Finding the share of S replaced by Se at which Cu3AsS4 (P-43m) reaches a given formation energy

Question: which share of S replaced by Se gives Cu3AsS4 (P-43m) a formation energy of −0.14 eV/atom, to within 0.01 eV/atom? Runs with the unnamed code at the PBEsol level settle it. The calculations are limited to 0, 25, 50, 75 and 100 %.

A first calculation at 100 % yields −0.12 eV/atom.

With the first run at an extreme setting and its value too high, the search can only continue to one side. 75 % gives −0.15 eV/atom.

That matches −0.14 eV/atom within tolerance, so the search stops here, after two runs.